### Search over strain along [010] under uniaxial stress for a target volume per atom in WSnS4 (Imma)

Sought here is the strain along [010] under uniaxial stress at which WSnS4 (Imma) attains a volume per atom of 23.850 Å³, within 0.010 Å³, as calculated with PET-OMat-S in UPET. Only the following settings are available for the runs: -0.5, 0, +0.5 and +1 %.

The search begins at +0.5 %, which gives 23.790 Å³.

It is known that stretching a crystal usually gives it more volume. As the current value is too low, the next setting is +1 %, and it gives 23.855 Å³.

This lies within the tolerance, and the search ends here.